Calculations with PET-OMAD-S in UPET 0.3.1 were run to find the share of Y replaced by Ti that brings the Debye temperature of YN (rock salt) to 838.4 K, within 10.0 K. At present, runs can be set up at 0, 25, 75 and 100 % only.

At 100 %, the first run gives 862.5 K.

Because the opening run already used the outermost setting and came out too high, the search could move in one direction only. The next run used 25 %, with the result 678.1 K.

Since the results at 25 % and 100 % bracket the target, 75 % is tried next and gives 812.4 K.

Here no available setting meets the tolerance. The target of 838.4 K falls between the results for the adjacent settings 75 % and 100 %. The closest result is 862.5 K, from 100 %. On a straight line between the two, the target would lie at about 88 %.